At which biaxial strain in the (001) plane does the volume per atom of Cu3AsS4 (P-43m) reach 18.063 Å³, within 0.020 Å³? This is answered by calculations with r2SCAN in VASP. We can perform runs at -2.4, -1.6, -0.8 and 0 %, but at no other settings.

We begin at -2.4 %, which yields 17.836 Å³. The present result is too low, and stretching a crystal usually gives it more volume. This points to -0.8 % as the next setting. There the value comes out at 18.061 Å³. This value satisfies the tolerance, so the protocol stops at this point.